Tuning of the volume per atom of In3Cu2Au2Sn (Pmm2) by biaxial strain in the (001) plane

The biaxial strain in the (001) plane at which the volume per atom of In3Cu2Au2Sn (Pmm2) reaches 20.182 Å³ within 0.020 Å³ is sought. It is determined by PBE calculations with the unnamed code. The settings available for runs are limited to -0.5, 0, +0.5 and +1 %.

The first run, at +1 %, gives 20.509 Å³.

It is known that stretching a crystal usually gives it more volume. With the current value too high, +0.5 % was therefore chosen next, and 20.404 Å³ was obtained.

A straight line through the last two runs reaches the target at about -0.56 %. The nearest available setting is -0.5 %, which gives 20.188 Å³.

Since the target is reached within the tolerance, the search is complete.